**Minimum direct gap of Ge5SnN8 (F-43m) as a function of strain along [001] under uniaxial stress, and where it meets the target**

Using PBE in GPAW 26.7.0, I looked for the strain along [001] under uniaxial stress that brings the minimum direct gap of Ge5SnN8 (F-43m) to 1.411 eV, to within 0.010 eV. I should say that runs are possible at -1.6, -0.8, 0, +0.8 and +1.6 % and at nothing in between.

At +1.6 %, the first calculation gave 1.326 eV. Next comes 0 %, with a result of 1.438 eV. The reason for this choice is that the first run, at an end of the available settings, gave a value that was too low, which leaves only one side open. The target is between what 0 % and +1.6 % gave, so I chose +0.8 % in between. That gave 1.382 eV. The two neighbouring settings 0 % and +0.8 % give results on either side of 1.411 eV, and neither is within the tolerance. The better of them is 0 %, with 1.438 eV. A straight line between the two results meets the target at about +0.39 %, which falls between the available settings.